Finding the biaxial strain in the (11-20) plane at which MoSe2 (P6_3/mmc) reaches a set refractive index at 589 nm

This search finds the biaxial strain in the (11-20) plane that gives MoSe2 (P6_3/mmc) a refractive index at 589 nm of 4.44, within 0.01. Each run is an r2SCAN+D3(BJ) (shifted to the DSH gap) calculation in VASP. No setting other than 0, +0.8, +1.6 and +2.4 % can be run.

Starting at +2.4 %, the value is 4.30.

Since the first run sat at the edge of the available settings and fell short of the target, the search can move in one direction only. +1.6 % comes next and yields 4.37.

By a linear estimate the target lies at about +0.80 %. The run at +0.8 %, the nearest setting, gives 4.44.

This is within the tolerance, so the search ends.